The search concerned AlCo2Si2 (P-3m1): at which thickness of a film with (0001) faces would its surface energy be 1.632 J/m², within 0.007 J/m²? It was carried out with MACE-MPA-0 in MACE 0.3.16. Calculations could be performed at 4.6, 9.3, 13.9 and 18.5 Å, and at these settings alone.

The value obtained in the first run, at 4.6 Å, was 1.479 J/m². A value that was too low came from the first run, which had used the outermost setting. This left settings on a single side, and the run with 13.9 Å that came next gave 1.651 J/m². Since the results at 4.6 Å and 13.9 Å lay on either side of the target, 9.3 Å was chosen next, between them. The value there was 1.634 J/m². It fell within the tolerance, so the search stopped at this point.